**Searching among films that contain silicon for a crystal with a prescribed work function**

Which of 9 films that contain silicon has a work function of 4.582 eV, to within 0.030 eV? To answer this, the work function is calculated candidate by candidate with PBEsol, using GPAW 26.7.0. The table below gives, for each candidate, the mean nearest-neighbour distance obtained in earlier calculations.

| candidate | crystal structure | film | mean nearest-neighbour distance (Å) |
|---|---|---|---|
| MnSi(001) | P2_13 | 4.5 Å | 2.339 |
| CeRu2Si2(100) | I4/mmm | 8.3 Å | 2.499 |
| W3Si4Ge2(100) | Fmm2 | 9.2 Å | 2.535 |
| LiAlSi(001) | P4/nmm | 13.2 Å | 2.626 |
| Ti5Al3Si2(110) | – | 10 Å, Si at the surface | 2.732 |
| Ti2Pt2SiGe(11-20) | R3m | 4.2 Å | 2.440 |
| MoSiGe(110) | I4mm | 11.5 Å | 2.567 |
| HfTa2Si4Ge2(001) | C222 | 13.4 Å | 2.610 |
| NiSi(100) | Pnma | 10.3 Å | 2.266 |

Earlier results for films that contain silicon show that those with a larger mean nearest-neighbour distance mostly have a smaller work function, and this guides the choice of the next candidate. The search starts with Ti5Al3Si2(110), whose work function is calculated to be 3.736 eV. Because the last result is too low, we move to CeRu2Si2(100), whose mean nearest-neighbour distance of 2.499 Å is smaller. The calculation yields 4.300 eV. From the last two results on a straight line, the target lies at about 2.382 Å in mean nearest-neighbour distance. The run on MnSi(001) (2.339 Å) gives 4.464 eV. To raise the value toward the target, a crystal with a smaller mean nearest-neighbour distance is chosen next: NiSi(100), at 2.266 Å, which gives 4.912 eV. In total, four runs were carried out, and the search ends without locating the wanted crystal. From the trend in the results and the guiding rule, its mean nearest-neighbour distance ought to lie between 2.266 Å and 2.339 Å, but the remaining candidates all fall outside this window. The nearest value found belongs to MnSi(001) and amounts to 4.464 eV.